**Selection among crystals that contain antimony by density**

Problem: from 12 crystals that contain antimony, find a crystal with a density of 4.596 g/cm³ (tolerance 0.080 g/cm³). The density is computed with rSCAN in VASP for one candidate at a time.

The mean atomic mass of each candidate is already known and listed below.

| candidate | mean atomic mass (u) |
|---|---|
| GaHgSbTe (R3m) | 129.92 |
| Ga2SbAs (R3m) | 84.03 |
| K3Sb (P6_3/mmc) | 59.76 |
| Al4Sb3As (P-43m) | 68.52 |
| BaCaMg4Sb4 (P2/m) | 76.17 |
| Al3Sb2As (I-4m2) | 66.56 |
| Al2GaSbP2 (Imm2) | 51.23 |
| AlIn2Sb3 (I-4m2) | 103.65 |
| NaSnSb (P6_3mc) | 87.82 |
| Na3SbSe4 (I-43m) | 63.33 |
| B2SbAs (P-4m2) | 54.58 |
| Mg3Sb2 (P-3m1) | 63.29 |

Among crystals that contain antimony, earlier results show a common trend: the higher the mean atomic mass, the higher the density, in most cases. This trend directs the search.

For GaHgSbTe, chosen first, the result is 6.733 g/cm³.

The value is too high. Moving to a lower mean atomic mass, we calculate NaSnSb, whose mean atomic mass is 87.82 u, and obtain 4.562 g/cm³.

This matches the target of 4.596 g/cm³ within the tolerance. The crystal sought has been found.